A series of PBE calculations in GPAW 26.7.0 was undertaken to establish the pressure at which the minimum direct gap of CsPbBr2Cl (P4/mmm) lies within 0.02 eV of 1.51 eV. The available settings are limited to 0, 0.5, 1, 1.5 and 2 GPa, and calculations at intermediate values are not possible.

The initial run was made at 2 GPa and produced 1.43 eV. The starting setting was the most extreme one available. Its value fell short of the target. Settings on the far side do not exist, so the search moved the other way. With 1 GPa, the value is 1.59 eV.

A straight line through the last two runs reaches the target at about 1.50 GPa. The nearest available setting is 1.5 GPa, which gave 1.51 eV. This lies within the tolerance of the target, and the search is concluded after three runs.